Target: a lattice parameter a of 4.3063 Å for LiSiBO4 (I-4), within 0.0100 Å. To get there, the pressure is changed and each run is calculated in VASP 6.6.1 with PBEsol. We can set up runs at 0, 5, 10 and 15 GPa and at no other setting.

Starting at 0 GPa, the calculation gives 4.4068 Å. So far the value is too high. Known from physics: pressure usually shortens the lattice parameters. Next run uses 5 GPa and gives 4.3310 Å.

The last step went the right way but not far enough. Further on, at 10 GPa, the value is 4.2702 Å. Neither 5 GPa nor 10 GPa comes within the tolerance, though 4.3063 Å lies between their results and no setting lies between them. Nearest: 5 GPa, with 4.3310 Å. Drawing a straight line between the results gives about 7.0 GPa.